We search for the biaxial strain in the (001) plane at which the band gap of Al4Sb3P (P-43m) reaches 0.79 eV within 0.01 eV, computing each run with PBEsol in VASP. We restrict the calculations to the settings -3, -2, -1 and 0 %, since the setup admits no others.

The first run, at -2 %, gives 0.69 eV.

This is too low, and one run does not show which way to go, so we make a second run at -1 %. It gives 0.77 eV.

Since the last step helps but does not reach the target, we move on to 0 % and find 0.79 eV.

This is close enough to the target of 0.79 eV, and the protocol ends after three runs.